## Setting the minimum direct gap of Ag2SO4 (Fddd) by adjusting the thickness of a film with (001) faces

Using PBE in GPAW, we look for the thickness of a film with (001) faces that brings the minimum direct gap of Ag2SO4 (Fddd) to 1.72 eV, within 0.02 eV. We can run calculations at 6.1, 9.2, 12.3 and 15.3 Å and at no other settings.

Starting at 12.3 Å, the result is 1.38 eV. That falls short of the target. To find out which way to go, we add a run at 9.2 Å, and it gives 1.48 eV. Since the last step fell short of the target while moving the right way, we continue to 6.1 Å. The result is 1.71 eV. That is close enough to the target of 1.72 eV, and the search stops after three runs.